At which share of Nb replaced by W does Nb (bcc) have a shear modulus of 24.49 GPa? A deviation of up to 6.00 GPa is accepted. The search uses MACE-MPA-0 calculations run in MACE. Only the settings 12.5, 62.5, 75 and 100 % are available for runs.

The search starts at 62.5 %. The result is 109.25 GPa. The result lies above the target. The direction of change is not yet known. A second run follows at 100 %. It gives 150.85 GPa. The target lies the other way. The run at 12.5 % gives 24.04 GPa. This value is within the tolerance around the target of 24.49 GPa. The search is complete after three runs. Interpolation between the runs places the exact value of 24.49 GPa at about 12.8 %.